We want to find, among 12 crystals of space group Pnma, one with a minimum direct gap of 3.102 eV (within 0.200 eV). Each candidate is calculated in turn using r2SCAN+rVV10 in VASP 6.6.1.

Earlier calculations give the formation energy for every candidate, listed below.

| candidate | formation energy (eV/atom) |
|---|---|
| SnICl | −1.0091 |
| GaInO3 | −2.0177 |
| Sc2Se3 | −1.8691 |
| SnTe | −0.2677 |
| GeICl | −0.7412 |
| Se2C | 0.6754 |
| SnBr2 | −1.0348 |
| SnCl2 | −1.2076 |
| PbICl | −1.2295 |
| SnS | −0.5619 |
| ScGaO3 | −3.0242 |
| YGaO3 | −3.1213 |

To choose the next candidate, it helps that for crystals of space group Pnma a higher formation energy has mostly gone with a smaller minimum direct gap in earlier results.

The first candidate, SnICl, gives 2.738 eV.

The value is below the target. A crystal with a lower formation energy is needed, so I took PbICl (formation energy of −1.2295 eV/atom), and it gives 3.224 eV.

This crystal matches the target within tolerance, which ends the search.